### Setting the minimum direct gap of SiGeO4 (Cmmm) through the biaxial strain in the (100) plane

For SiGeO4 (Cmmm), we look for the biaxial strain in the (100) plane giving a minimum direct gap of 4.47 eV, accepting results within 0.03 eV. The calculations use HSE06@PBE in GPAW 26.7.0. These calculations start from structures that had already been relaxed with PBE. Calculations can be carried out only at -1, -0.5, 0, +0.5 and +1 %, so any answer is restricted to these settings.

At 0 %, the initial run yields 4.63 eV. The result exceeds the target. To establish the direction, a further run is made at -1 %, returning 4.93 eV. A straight line through the last two runs reaches the target at about +0.53 %. The nearest available setting is +0.5 %, which gives 4.48 eV. The result is close enough to 4.47 eV, and the search stops here after three runs.